### Selection among crystals that contain tin by band gap

Objective: identify which of 10 crystals that contain tin has a band gap of 0.43 eV, within 0.10 eV. The band gap is calculated with r2SCAN in the unnamed code, one candidate at a time.

For each candidate, mean nearest-neighbour distance is already available from earlier calculations:

| candidate | structure | mean nearest-neighbour distance (Å) |
|---|---|---|
| Ti3SnO8 | C222 | 1.94 |
| SnPb3O6 | R-3 | 2.18 |
| Zr3Sn3P5N3 | P-6 | 2.22 |
| Ag2HgSnSe4 | I-42m | 2.60 |
| InSn | Cmme | 3.20 |
| Nb2GeSn | P-6m2 | 2.56 |
| Sn2Sb2O7 | Fd-3m | 2.12 |
| MgAg2SnTe4 | I-42m | 2.79 |
| Si3GeSn | R3m | 2.43 |
| Si5Ge2Sn | Cm | 2.40 |

For crystals that contain tin, earlier results show that those with a larger mean nearest-neighbour distance mostly have a smaller band gap. The next candidate is chosen on this basis. InSn is calculated first. Its band gap is 0.00 eV. The result is below the target, so the next candidate has a smaller mean nearest-neighbour distance: MgAg2SnTe4, at 2.79 Å. It gives 0.40 eV. This crystal satisfies the requirement, so no further candidates are checked. Total: two runs.